Which of 14 crystals that contain niobium has a formation energy of -1.046 eV/atom, within 0.040 eV/atom? This is found by calculations with PBE+D3(BJ) in GPAW 26.7.0, one candidate at a time. Earlier work provides mean nearest-neighbour distance for each candidate, as listed in the following table.

```
candidate   structure  mean nearest-neighbour distance (Å)
Nb3MoS8           R3m                               2.4320
NbWMo2Te8          Pm                               2.7377
NbBr2Cl2           Cm                               2.4405
NbTeSe            R3m                               2.6550
NbBiBr8          C2/m                               2.6038
NbWSe2S2         P3m1                               2.4774
Ti2NbSnS8         P-1                               2.4492
NbBiCl8          C2/m                               2.4318
ScNbP2I2           Pm                               2.5820
NbSbTe4        Pmn2_1                               2.8699
NbReSe3S         P3m1                               2.5075
Nb2TeSeS2        P3m1                               2.5607
NbSn2Se3S3       P3m1                               2.6020
ScNbTe2Se2      P-6m2                               2.7278
```

It has been found for crystals that contain niobium that, where the mean nearest-neighbour distance is larger, the formation energy is mostly higher as well. This guides the search.

The search begins with NbSn2Se3S3. It gives -0.588 eV/atom. The result is too high. A smaller mean nearest-neighbour distance is therefore sought. NbBiCl8 is chosen (2.4318 Å), and it gives -1.174 eV/atom. From a straight line through the last two results, about 2.4690 Å is expected for the mean nearest-neighbour distance. NbWSe2S2 is nearest among those left, with 2.4774 Å. It gives -0.878 eV/atom. A straight line through the last two results puts the target at a mean nearest-neighbour distance of about 2.4515 Å. Of the crystals left, Ti2NbSnS8 comes nearest, with 2.4492 Å. It gives -1.071 eV/atom. With this crystal, the search is complete after four runs.